Sought: the pressure at which CdF2 (fluorite) has a linear thermal expansion coefficient at 300 K of 10.9 ×10⁻⁶/K, within 0.4 ×10⁻⁶/K. Calculations with PBEsol in VASP 6.6.1. The available settings are limited to 0, 2.5, 5 and 10 GPa.

At 0 GPa the value is 18.1 ×10⁻⁶/K. With the value from the extreme setting too high, the search moves inward to 2.5 GPa, which gives 15.4 ×10⁻⁶/K. A straight line through the last two runs reaches the target at about 6.7 GPa. The nearest available setting, 5 GPa, gives 13.4 ×10⁻⁶/K. The last two runs, joined by a straight line, put the target near 8.1 GPa. At 10 GPa, the closest setting available: 10.7 ×10⁻⁶/K. The search is complete after four runs, as this result lies within tolerance.